The question here: at what share of Cd replaced by Zn does the density of CdTe (zinc blende) reach 5.91 g/cm³, within 0.01 g/cm³? We answer it with LDA calculations in VASP 6.6.1. In this set of calculations, runs are possible at 0, 25, 50, 75 and 100 % and nowhere in between.

Starting at 0 %, we obtain 6.02 g/cm³.
We started at the edge of the range and landed too high. From here the search can only go one way, so we try 25 %. This gives 6.01 g/cm³.
That step went the right way but not far enough, so we go further, to 75 %. It gives 5.96 g/cm³.
Closer, but short of the target, so the next run is at 100 %, a bit further. Result: 5.92 g/cm³.
This lands close enough to 5.91 g/cm³, and we stop.

Putting it all together, the runs appear below in the sequence they were carried out.

| share replaced (%) | density (g/cm³) |
|---|---|
| 0 | 6.02 |
| 25 | 6.01 |
| 75 | 5.96 |
| 100 | 5.92 |